# Searching crystals that contain manganese for a given volume per atom

Which of 11 crystals that contain manganese has a volume per atom of 14.6 Å³, within 0.3 Å³? The volume per atom is calculated with LDA in VASP, one candidate at a time.

The mean atomic mass of each candidate is already known:

```json
[
  {"candidate": "MnBiO4", "structure": "Cmcm", "mean atomic mass (u)": 54.65},
  {"candidate": "MnCoAgSn", "structure": "F-43m", "mean atomic mass (u)": 85.11},
  {"candidate": "MnCd4S5", "structure": "R3m", "mean atomic mass (u)": 66.49},
  {"candidate": "Mn3Pd3Si2Ge", "structure": "P-6", "mean atomic mass (u)": 68.10},
  {"candidate": "Mn2Co4GeSb", "structure": "R-3m", "mean atomic mass (u)": 67.50},
  {"candidate": "TiMnO4", "structure": "Cmmm", "mean atomic mass (u)": 27.80},
  {"candidate": "MnFePt", "structure": "P3m1", "mean atomic mass (u)": 101.95},
  {"candidate": "Mn2FePd3", "structure": "Cmmm", "mean atomic mass (u)": 80.83},
  {"candidate": "MnFe2Ni3", "structure": "P4/mmm", "mean atomic mass (u)": 57.12},
  {"candidate": "MnSnO4", "structure": "Cmmm", "mean atomic mass (u)": 39.61},
  {"candidate": "MnSe", "structure": "rock salt", "mean atomic mass (u)": 66.95}
]
```

Earlier results for crystals that contain manganese suggest that a higher mean atomic mass usually comes with a larger volume per atom. The search uses this.

MnBiO4 comes first. Its volume per atom is 11.2 Å³. Too low. Next comes Mn3Pd3Si2Ge, with a higher mean atomic mass of 68.10 u. Result: 13.4 Å³. By a straight line through the two latest results, the target lies near a mean atomic mass of 75.44 u. Mn2FePd3, at 80.83 u, is nearest and gives 13.2 Å³. Mn2FePd3 goes against the rule of thumb: its result lies further from the target. The mean atomic mass alone does not decide. The search goes on. Since the value is too low, MnCoAgSn is tried next for its higher mean atomic mass of 85.11 u. It gives 14.5 Å³. The result lies within the tolerance, so this is the crystal being sought.